Which of the crystals of space group Cmmm has the wanted formation energy

Which of 11 crystals of space group Cmmm has a formation energy of −1.86 eV/atom, within 0.07 eV/atom? To find out, I calculated the formation energy with PBEsol in VASP for one candidate after another.

The table below lists the mean nearest-neighbour distance of each candidate, taken from earlier calculations.

| candidate | mean nearest-neighbour distance (Å) |
|---|---|
| La4CuPtO8 | 2.1972 |
| UOsB4 | 1.9631 |
| ZrGe3Sn2O9 | 2.0328 |
| TaWSi4 | 2.6424 |
| ZrTiW12 | 2.7178 |
| Al3Cu5 | 2.4914 |
| MnCo2Pt5 | 2.6748 |
| TaNb2N3 | 2.1737 |
| Ni3PtSi8 | 2.3496 |
| BaO2 | 1.9041 |
| NbGe3O8 | 1.9871 |

The choice of candidates follows earlier results for crystals of space group Cmmm: there, those whose mean nearest-neighbour distance is larger mostly have a formation energy that is higher as well.

The first candidate was ZrTiW12. Its formation energy came out as 0.01 eV/atom. Too high. I picked ZrGe3Sn2O9 next, with a smaller mean nearest-neighbour distance of 2.0328 Å, and obtained −1.54 eV/atom. Since the result was too high, the next candidate needed a smaller mean nearest-neighbour distance. I chose BaO2, with 1.9041 Å, and got −1.90 eV/atom. With this result within the tolerance, the search is over after three runs, and this is the crystal I was after.